The aim is to find the share of In replaced by Ga at which the lattice parameter a of ScInN2 (R-3m) equals 3.2518 Å to within 0.0070 Å. Calculations were performed with PBEsol in VASP. Within this data set, the setting takes the values 0, 33.3, 66.7 and 100 % only.

At 100 %, the first calculation yields 3.1086 Å.

An end setting was used first and its value is too low. Only one side is left to search, and 66.7 % comes next, with 3.1626 Å.

Drawing a straight line through the last two points places the target at about 12 %. The run at 0 %, the nearest available setting, gives 3.2518 Å.

This value lies within the tolerance of the target, and the search stops here.

Table of all runs, in order of execution:

```
share replaced (%)	a (Å)
100	3.1086
66.7	3.1626
0	3.2518
```